**Locating the strain along [010] under uniaxial stress at which PdPt3Si3Ge (Pm) attains a prescribed volume per atom**

We ask what strain along [010] under uniaxial stress brings the volume per atom of PdPt3Si3Ge (Pm) to 15.209 Å³, allowing a deviation of 0.006 Å³. The answer is sought through calculations with PBEsol in VASP. Only the settings -1, 0, +1 and +2 % are open to calculation, which means that the value in question has to be located within this fixed set.

A first calculation at 0 % yields 15.130 Å³. It is known that stretching a crystal usually gives it more volume. With the current value too low, this fixes the side on which the search must continue, and the run with +1 % returned 15.170 Å³. A linear estimate from the last two results places the target at about +2.0 %, so the next run is made at +2 %, the closest setting available, and gives 15.206 Å³. With this value inside the tolerance, the search comes to an end.